# Finding the biaxial strain in the (001) plane at which Zn2Hg2Te3Se (Pm) reaches a given volume per atom

Question: which biaxial strain in the (001) plane gives Zn2Hg2Te3Se (Pm) a volume per atom of 30.9 Å³, to within 0.1 Å³? Runs with GPAW 26.7.0 at the PBE level settle it. Runs are available only at -2, -1, 0, +1 and +2 %.

Starting at 0 %, we obtain 31.3 Å³.

With the value too high and given that stretching a crystal usually gives it more volume, the search continues at -1 %: 30.9 Å³.

That is within tolerance, so no further run is needed. The search took two runs.